The task: find the isotropic strain at which In2HgTe4 (I-4) has a volume per atom of 32.2 Å³, give or take 0.2 Å³. Calculations with PBEsol, run in the unnamed plane-wave code, will answer it. You cannot pick any value you like here. Runs are possible at -3, -2.25, -1.5, -0.75 and 0 %, and at no other settings.

To begin, a run at 0 % yields 34.4 Å³. So far the value is too high. Since a stretched lattice has more volume per atom, the next setting should lie on the side this points to, so we try -0.75 %. It gives 33.6 Å³. Using a straight line through the two latest results, the estimate is about -2.06 %. The closest setting we can use is -2.25 %, and it yields 32.1 Å³. That is within the tolerance of the target, so the search is finished.